Here the task is to find the pressure that brings the volume per atom of Ge2PbC (P3m1) to 18.7 Å³, with a tolerance of 0.1 Å³. The runs are done with rev-vdW-DF2 in Quantum ESPRESSO 7.5. My calculations are limited to the following settings: 0, 2, 4 and 6 GPa.

Starting at 2 GPa, I find 18.9 Å³. The value so far is too high. Since pressure lowers the volume per atom, I move to 4 GPa, which gives 18.4 Å³. The target 18.7 Å³ lies between the results for 2 GPa and 4 GPa, which are neighbouring settings, but neither is close enough. The nearer of the two is 2 GPa, with 18.9 Å³. A straight line between them would reach the target at about 2.8 GPa.